Finding the biaxial strain in the (001) plane that gives Si2P2O (Cmc2_1) a wanted minimum direct gap

We want to find the biaxial strain in the (001) plane at which the minimum direct gap of Si2P2O (Cmc2_1) reaches 1.86 eV, within 0.02 eV. To answer this, we run calculations with PBE in GPAW. The calculations are possible at -2, -1, 0, +1 and +2 % and at no other setting.

We start at 0 % and obtain 1.72 eV. This is too low, and one run does not show which way to move, so we make a second run at +1 %. It gives 1.80 eV.

A linear estimate from the last two points puts the target at about +1.8 %. The closest setting available is +2 %, and it yields 1.87 eV. The result falls within the tolerance, so no further run is needed.

To keep track of the steps, the table below sets out every run in the order in which it happens.

```
strain (%),minimum direct gap (eV)
0,1.72
1,1.80
2,1.87
```